Target: a density of 5.2 g/cm³ within 0.4 g/cm³. Candidates: 10 crystals of two elements. Calculations: LAK, VASP, one at a time.

Already available for all candidates is the mean atomic mass:

```json
[
  {"candidate": "SiGe", "structure": "P3m1", "mean atomic mass (u)": 50},
  {"candidate": "Mo2N", "structure": "P-31m", "mean atomic mass (u)": 69},
  {"candidate": "KI", "structure": "rock salt", "mean atomic mass (u)": 83},
  {"candidate": "Al2O3", "structure": "R3m", "mean atomic mass (u)": 20},
  {"candidate": "TaAu", "structure": "P4/nmm", "mean atomic mass (u)": 189},
  {"candidate": "Y2O3", "structure": "Pbcn", "mean atomic mass (u)": 45},
  {"candidate": "YSn3", "structure": "Cu3Au type", "mean atomic mass (u)": 111},
  {"candidate": "PbBr2", "structure": "P4_2/mnm", "mean atomic mass (u)": 122},
  {"candidate": "WSi", "structure": "Cmmm", "mean atomic mass (u)": 106},
  {"candidate": "TaCu", "structure": "CsCl type", "mean atomic mass (u)": 122}
]
```

Among crystals of two elements, a higher mean atomic mass has mostly gone with a higher density in earlier results. The choice of candidate follows this trend.

For Al2O3, the first candidate, the density is 3.7 g/cm³. The result falls short of the target. Next: Y2O3, whose mean atomic mass is higher (45 u). Result: 5.2 g/cm³. This crystal is the one sought, and the search ends.